The question is at which biaxial strain in the (0001) plane the in-plane stress of Sc2AlInO6 (R3) reaches 7.08 GPa, within 0.70 GPa. This is answered by calculations with MACE-MPA-0 in MACE 0.3.16. The available settings are limited to -2, -1, +1 and +2 %.

A first calculation was made at +1 %, giving 3.51 GPa. The value so far is too low. Since more stretching needs more tensile stress, the next run uses +2 %, which gives 6.90 GPa. That lies within the tolerance, and no further runs were needed.